## Ga5InN6 (Cm): adjusting the share of Ga replaced by Al to reach a set mean nearest-neighbour distance

The task in this exercise is to find the share of Ga replaced by Al that brings the mean nearest-neighbour distance of Ga5InN6 (Cm) to 1.916 Å, to within 0.003 Å, using PBEsol as implemented in the unnamed code. Calculations are available only at the following settings: 0, 20, 60, 80 and 100 %.

A first calculation at 0 % returns 1.956 Å. Here the first result is too high, and it came from an extreme setting. That leaves settings on one side only. Taking 60 % next, we obtain 1.918 Å. Since this result is within the tolerance of the target, no further run is needed.